## Exercise: screening crystals of space group P-62m for a chosen density of states near the Fermi level

I look among 14 crystals of space group P-62m for one with a density of states near the Fermi level of 0.349 states/eV per atom, within 0.020 states/eV per atom. Each candidate is calculated separately with LAK in VASP 6.6.1.

Earlier calculations give the mean nearest-neighbour distance for each candidate, as listed here.

```
candidate  mean nearest-neighbour distance (Å)
Ta2CrN3                                   2.03
HfRhSi                                    2.58
ScTi5                                     2.94
ScHf5                                     3.17
TaAs                                      2.55
TaN                                       2.10
ScRuGe                                    2.63
Ge                                        2.91
TaP                                       2.45
Pd6Si2Ge                                  2.52
Al2Ni                                     2.51
YAlNi                                     2.71
Pd2Si                                     2.50
Si                                        2.57
```

In earlier results for crystals of space group P-62m, the mean nearest-neighbour distance and the density of states near the Fermi level mostly rise together: a larger mean nearest-neighbour distance usually means a higher density of states near the Fermi level. I let this guide the search. I begin the search with TaP and obtain 0.306 states/eV per atom. I need a higher value, so I go to a crystal with a larger mean nearest-neighbour distance. For Al2Ni, with 2.51 Å, I get 0.356 states/eV per atom. So this crystal is the one I wanted, and I stop here.